Target: a band gap of 0.394 eV for Si3Sn (P-4m2), within 0.010 eV, to be reached by adjusting the shear strain between [100] and [001]. Runs use optB88-vdW in CP2K. Calculations are available at 0, +1.8, +3.6 and +5.4 % and at no other settings.

Starting at 0 %: 0.495 eV.

Since the first run was at the end of the range and already came out too high, the search can move in one direction only. +3.6 % gives 0.388 eV.

Close enough to 0.394 eV, and the search stops here.

By interpolation between the runs, the setting for exactly 0.394 eV is about +3.40 %.